### Finding the strain along [1-100] under uniaxial stress that gives W2TeS3 (P3m1) a chosen volume per atom

At which strain along [1-100] under uniaxial stress does the volume per atom of W2TeS3 (P3m1) reach 19.550 Å³, within 0.010 Å³? Calculations with rev-vdW-DF2 in VASP 6.6.1 answer this. Calculations are available only at the following settings: -1, -0.5, 0, +0.5 and +1 %.

A first run at 0 % yields 19.608 Å³.

The value so far is too high. Since stretching a crystal usually gives it more volume, the next setting should lie on the side this indicates, so we try -1 %. It gives 19.484 Å³.

Taking the last two runs and joining them with a straight line, we expect the target at roughly -0.47 %. The closest available setting, -0.5 %, gives 19.544 Å³.

The search therefore ends after three runs, since the result is within the tolerance.